## Dependence of the lattice parameter c of YAlInN3 (P4mm) on pressure

For YAlInN3 (P4mm), the pressure is sought that gives a lattice parameter c of 13.2168 Å, with a tolerance of 0.0100 Å. All runs use PBEsol in VASP. The available settings are limited to 0, 3, 6 and 12 GPa, and each run uses one of these.

Starting at 0 GPa, the calculation yields 13.3333 Å. The current result is too high. It is known that pressure usually shortens the lattice parameters, so the search moves to 3 GPa, where the value is 13.2706 Å.

A straight line through the last two runs reaches the target at about 5.6 GPa. The nearest available setting is 6 GPa, which gives 13.2183 Å. The value is within the tolerance, which ends the search after three runs.

All calculations performed are summarised in the following table, in chronological order.

| pressure (GPa) | c (Å) |
|---|---|
| 0 | 13.3333 |
| 3 | 13.2706 |
| 6 | 13.2183 |